### Finding a crystal with a given maximum zone-centre phonon frequency without LO shift among crystals of space group R-3m

We search 12 crystals of space group R-3m for one with a maximum zone-centre phonon frequency without LO shift of 233 cm⁻¹. A deviation of up to 20 cm⁻¹ is accepted. Each candidate is calculated in turn with PBEsol in the unnamed code.

Earlier calculations give the mean nearest-neighbour distance of each candidate. The table lists them.

```
candidate  mean nearest-neighbour distance (Å)
Ti3Co4Ag                                  2.44
ZrAlC2                                    2.23
NiMo                                      2.64
GaCuS2                                    2.19
GePb4                                     2.84
Hf2Ni3S2                                  2.34
Cs2Pb2O3                                  2.46
SiSn                                      2.54
BaPt4O8                                   2.12
MoGeO2                                    2.10
Si3Ge3N8                                  1.84
CuPt                                      2.63
```

Among crystals of space group R-3m, a larger mean nearest-neighbour distance mostly goes with a lower maximum zone-centre phonon frequency without LO shift. Earlier results show this. We use it to choose the next candidate. We start with Ti3Co4Ag. The calculation gives 303 cm⁻¹. Since the result is too high, the next candidate has a larger mean nearest-neighbour distance. It is SiSn, whose mean nearest-neighbour distance is 2.54 Å. The calculation gives 380 cm⁻¹. With SiSn, the value moved the wrong way. The rule of thumb does not hold here. The mean nearest-neighbour distance alone does not decide the result. We continue. Since the result is too high, the next candidate has a larger mean nearest-neighbour distance. It is NiMo, whose mean nearest-neighbour distance is 2.64 Å. The calculation gives 240 cm⁻¹. The value meets the target of 233 cm⁻¹. The search ends with this crystal.